**TiMo3S8 (P-6m2): adjusting biaxial strain in the (0001) plane to reach a set volume per atom**

Runs with rev-vdW-DF2 in CP2K search for the biaxial strain in the (0001) plane that brings the volume per atom of TiMo3S8 (P-6m2) to 17.44 Å³, within 0.04 Å³. Runs are possible only at -3, -2, -1 and 0 %.

The first run, at 0 %, gives 18.30 Å³. So far the result is too high, and stretching a crystal usually gives it more volume. That points to −1 %, which gives 18.01 Å³. The last two results, joined by a straight line, point to about −3.0 %. At −3 %, the closest setting, the value is 17.45 Å³. Here the search ends, since the result is within the tolerance.

All runs described above are listed below in the order they were made.

```
strain (%)  volume per atom (Å³)
0                          18.30
−1                         18.01
−3                         17.45
```